Adjusting the change in volume per atom of SnBi2Te4 (I-4m2) by varying the pressure

To determine the pressure at which SnBi2Te4 (I-4m2) attains a change in volume per atom of -3.88 %, within 0.50 %, a series of PBE calculations was carried out in CP2K. Only the settings 1, 2, 3 and 4 GPa can be examined, as the runs are restricted to these values.

A first run at 2 GPa produces -5.04 %. To learn how the value responds, a second run at 4 GPa follows the first, too low, result. It gives -8.92 %. A linear estimate based on the two most recent runs places the target near 1.4 GPa, so the next calculation is made at 1 GPa, the closest available setting. It yields -2.70 %. The search thus closes without a match. The results at 1 GPa and 2 GPa lie on either side of the target of -3.88 %, with 2 GPa the nearer at -5.04 %, but neither is within the tolerance. Joining the two results by a straight line puts the target at approximately 1.5 GPa.